# Density of states near the Fermi level of IrSn (NiAs type) as a function of biaxial strain in the (0001) plane

We look for the biaxial strain in the (0001) plane at which IrSn (NiAs type) has a density of states near the Fermi level of 0.46 states/eV per atom. A deviation of up to 0.01 states/eV per atom is accepted. Each run is a PBEsol calculation with VASP. Runs can be done at -1.6, -0.8, 0, +0.8 and +1.6 % and nowhere else. Any answer has to come from one of these settings.

Run 1 is at 0 % and gives 0.39 states/eV per atom. The result lies below the target. A second run at -1.6 % should show the direction. It gives 0.37 states/eV per atom.

Wrong direction. A run at +0.8 %, on the other side, gives 0.42 states/eV per atom. Not far enough yet. Continuing in the same direction, we try +1.6 %. This gives 0.46 states/eV per atom. That is within the tolerance of the target. The search ends here.

Here is the full list of runs. The order is the order in which they were made.

```
strain (%)  DOS within 0.2 eV of the Fermi level (states/eV per atom)
0                                                                0.39
-1.6                                                             0.37
0.8                                                              0.42
1.6                                                              0.46
```